The task is to pick from 15 crystals that contain barium the one whose band gap is 1.35 eV, to within 0.10 eV. Each candidate in turn is calculated with LDA, using Quantum ESPRESSO 7.5. The formation energy of every candidate is known from earlier calculations. The table lists them.

```
candidate     structure  formation energy (eV/atom)
Ba2GaFeO4F2      I4/mmm                      -2.677
BaAgTeF          P4/nmm                      -2.049
CsBa2          P6_3/mmc                       0.176
BaSrZnMoO6         R-3m                      -2.716
Ba2GaInO4F2      I4/mmm                      -2.769
BaPb3        Cu3Au type                      -0.442
BaS2               C2/c                      -1.596
BaFe2Se3           Cmcm                      -0.873
BaSrTi2O6         Fm-3m                      -3.541
BaSrZrTiO6         Pmmm                      -3.586
BaSrZr2O6          Amm2                      -3.656
Ba2TiSnO6          P4mm                      -3.051
Ba2NCl             R-3m                      -1.587
BaSrCuO3           Imm2                      -2.325
BaPtAs         P6_3/mmc                      -0.982
```

A guide for crystals that contain barium: when the formation energy is higher, the band gap is mostly smaller. Earlier results show this.

We start with BaPb3, which gives 0.00 eV. Since the value is too low, the next candidate has a lower formation energy. That is BaAgTeF, with -2.049 eV/atom. Its result is 1.56 eV. The last two results, joined by a straight line, point to a formation energy of about -1.833 eV/atom. Nearest among the remaining crystals is BaS2, with -1.596 eV/atom. Its result is 1.36 eV. This crystal fits. No further candidate is needed.